We search for the biaxial strain in the (0001) plane at which the volume per atom of Hf4SeS7 (P3m1) equals 21.86 Å³ within 0.04 Å³, using MACE-MPA-0+D3(BJ) in MACE 0.3.16. Runs can only be done at -2.25, -1.5, -0.75 and 0 %. Nothing in between is available.

The first run, at -0.75 %, gives 21.61 Å³. So far the result is too low. It is known that stretching a crystal usually gives it more volume. This points to 0 % as the next setting, and it gives 21.87 Å³. This meets the tolerance, which ends the search after two runs. An exact value of 21.86 Å³ would lie at about -0.029 %, by interpolation between runs.